At which biaxial strain in the (0001) plane does the effective hole mass of WMoSeS3 (P3m1) come to 0.686 mₑ, within 0.008 mₑ? Calculations with r2SCAN+D3(BJ) in GPAW answer the question. For this question, the data set offers runs at -1.2, 0, +1.2 and +2.4 % and nowhere else.

The search begins at 0 %, which gives 0.732 mₑ.

Since the value is too high and one run gives no direction, the next run goes to +2.4 %. It returns 0.640 mₑ.

Drawing a straight line through the last two results, we expect the target at about +1.2 %. The run at +1.2 %, the nearest option, yields 0.682 mₑ.

The result is close enough to the target, and no further run is needed.